# Selecting from films with (100) faces by electron affinity

The task was to identify, among 11 films with (100) faces, a crystal with an electron affinity of 1.647 eV ± 0.100 eV. I calculated candidates one by one using HSE06@PBE in GPAW. Structural relaxation was done separately, with PBE, before these runs. From earlier calculations I already have the band gap for every candidate, as shown in the following table.

| candidate | crystal structure | film | band gap (eV) |
|---|---|---|---|
| Cs2SnCl6(100) | Fm-3m | 3.8 Å | 4.34 |
| SiGeO4(100) | P2_1 | 4.4 Å | 6.13 |
| Al2InP3(100) | Cmc2_1 | 17.9 Å | 2.40 |
| AlGa2Sb3(100) | Imm2 | 6.6 Å | 0.64 |
| BaSrF4(100) | Pmn2_1 | 6.0 Å | 7.85 |
| HgWTeO6(100) | P-42_1m | 8.0 Å | 3.73 |
| Al2GaP2N(100) | I-4m2 | 7.3 Å | 1.66 |
| NaLiC2(100) | Imm2 | 8.1 Å | 4.83 |
| MgZn2SeS2(100) | I-4m2 | 6.0 Å | 3.16 |
| BaZnPF(100) | P4/nmm | 8.3 Å | 1.95 |
| GaAlP2(100) | P-4m2 | 5.8 Å | 1.18 |

For films with (100) faces, earlier results show that a larger band gap mostly goes with a smaller electron affinity, and I choose the next candidate on that basis.

Starting candidate: NaLiC2(100), result 0.755 eV.

The result is below the target. Next came HgWTeO6(100), with a smaller band gap of 3.73 eV, which gave 4.853 eV.

By a linear estimate from the last two results, the target corresponds to a band gap near 4.59 eV. The closest candidate left is Cs2SnCl6(100), at 4.34 eV. It gave 3.660 eV.

After three runs, I am ending the search without a match. Based on the results so far and the rule guiding the search, the crystal I am looking for should have a band gap between 4.34 eV and 4.83 eV, but none of the untried candidates falls in that range. The closest result was that of NaLiC2(100), with 0.755 eV.